The task is to find a crystal among 10 crystals of space group Pm whose maximum atomic spin moment is 1.03 μB. A deviation of 0.06 μB is allowed. We calculate one candidate after another with PBE in GPAW. The structures used here come from an earlier relaxation with PBEsol.

Earlier calculations give the density of states near the Fermi level of every candidate. These values are listed below.

| candidate | DOS within 0.2 eV of the Fermi level (states/eV per atom) |
|---|---|
| NiPt2RuSi4 | 0.390 |
| Co2Ru2Si3Ge | 0.612 |
| VNi2Pd3SiGe2 | 0.645 |
| Co3IrSi3Ge | 0.432 |
| Mn3CoB4 | 0.544 |
| Co6NiRu | 1.321 |
| Co6NiRh | 1.152 |
| CoRh | 1.389 |
| Al2CoNi | 0.636 |
| Co6NiPd | 1.093 |

For crystals of space group Pm, earlier results link two properties. A higher density of states near the Fermi level mostly comes with a larger maximum atomic spin moment. We pick candidates with this in mind.

The first calculation is for Co6NiRu. It gives 1.72 μB. Too high. We move to a lower density of states near the Fermi level and choose Co6NiPd (1.093 states/eV per atom). The result is 1.74 μB. Co6NiPd did not behave as the rule of thumb predicts. Its result moved away from the target. The density of states near the Fermi level is only a rough guide. We go on. We are above the target. Next is VNi2Pd3SiGe2, with a lower density of states near the Fermi level of 0.645 states/eV per atom. Its result is 1.05 μB. This is the crystal we were looking for. The search stops here.